Finding the pressure that gives SiGe (C2/c) a prescribed change in volume per atom

The question to be answered is at which pressure the change in volume per atom of SiGe (C2/c) reaches -2.159 %, within 0.080 %. It is answered by calculations with Tersoff in LAMMPS 22 Jul 2025. Calculations can be carried out at the following settings only: 0.5, 1, 1.5 and 2 GPa.

At 1 GPa, the calculation yields -1.125 %.

As the result lies too high and one run gives no direction, a second calculation is carried out at 2 GPa. It yields -2.187 %. This value is accepted, as it lies within the tolerance of the target.